Minimum direct gap of Ba3SrNb2O9 (P6_3/mmc) as a function of biaxial strain in the (0001) plane

For Ba3SrNb2O9 (P6_3/mmc), the question is which biaxial strain in the (0001) plane gives a minimum direct gap of 5.404 eV within 0.006 eV. Each run is an HSE06@PBE calculation in GPAW 26.7.0. Structures used here come from an earlier relaxation with r2SCAN. The entries for this crystal cover -2.25, -1.5, -0.75 and 0 % and no other settings.

At −2.25 %, the starting point, the result is 5.445 eV. Because the first run, at the end of the range, gave too high a value, all remaining candidates lie on one side. The next is −0.75 %, with a result of 5.364 eV. By linear estimate from the last two runs, the target lies near −1.49 %. The run at −1.5 %, the closest setting available, gives 5.408 eV. The result lies within the tolerance, and the search stops here.

Below is a list of all runs, in the order in which they were made.

```
strain (%),minimum direct gap (eV)
-2.25,5.445
-0.75,5.364
-1.5,5.408
```